Adjustment of pressure to reach a target band gap in H2C3S2 (P2_1/c)

The aim is to determine at which pressure the band gap of H2C3S2 (P2_1/c) reaches 0.60 eV, within 0.03 eV. This is addressed with calculations at the PBEsol+D3(BJ) level in GPAW. The geometries were not optimized with the present method. They had been relaxed with r2SCAN+D3(BJ) in advance. Calculations are available only at 0, 2, 4, 6 and 8 GPa.

Starting at 0 GPa, the calculation gives 1.26 eV. A value that is too high at the very edge of the range leaves only one direction open. Accordingly, 4 GPa is tried next, with a result of 0.86 eV. The last two results, joined by a straight line, point to about 6.6 GPa. The nearest available setting is used, at 6 GPa, and gives 0.73 eV. A straight line through the two most recent results suggests the target near 8.0 GPa. The closest available setting is at 8 GPa, and there the value is 0.62 eV. This lies within the tolerance, and no further runs are required.